**Searching crystals that contain sulfur for a target minimum direct gap**

The task is to find, among 12 crystals that contain sulfur, the one with a minimum direct gap of 0.87 eV within 0.10 eV. Calculations with PW91 in FLEUR treat the candidates one by one. The crystal structures come from an earlier relaxation with a different method, PBEsol.

The candidates and their known mean atomic masses are as follows.

```json
[
  {"candidate": "Pb2SeS", "structure": "R-3m", "mean atomic mass (u)": 131.4},
  {"candidate": "NaBiS2", "structure": "Fdd2", "mean atomic mass (u)": 74.0},
  {"candidate": "BaS", "structure": "rock salt", "mean atomic mass (u)": 84.7},
  {"candidate": "Pb5Se2S3", "structure": "R-3m", "mean atomic mass (u)": 129.0},
  {"candidate": "SnS", "structure": "Pnma", "mean atomic mass (u)": 75.4},
  {"candidate": "MgZnCd2S4", "structure": "P3m1", "mean atomic mass (u)": 55.3},
  {"candidate": "CdBiS2Cl", "structure": "Pnma", "mean atomic mass (u)": 84.2},
  {"candidate": "Zn3Pb3Se5S", "structure": "P3m1", "mean atomic mass (u)": 103.7},
  {"candidate": "SrS", "structure": "rock salt", "mean atomic mass (u)": 59.8},
  {"candidate": "Mg2SeS", "structure": "P-4m2", "mean atomic mass (u)": 39.9},
  {"candidate": "LiScS2", "structure": "R-3m", "mean atomic mass (u)": 29.0},
  {"candidate": "ZnHgS2", "structure": "P3m1", "mean atomic mass (u)": 82.5}
]
```

The search relies on a trend from earlier results for crystals that contain sulfur: where the mean atomic mass is higher, the minimum direct gap is mostly smaller.

The search starts with Pb2SeS, whose minimum direct gap comes out at 0.27 eV. That is too low, so the next candidate has a lower mean atomic mass: Zn3Pb3Se5S, with a mean atomic mass of 103.7 u. It gives 0.78 eV. The search ends here, after two runs, with this crystal as the answer.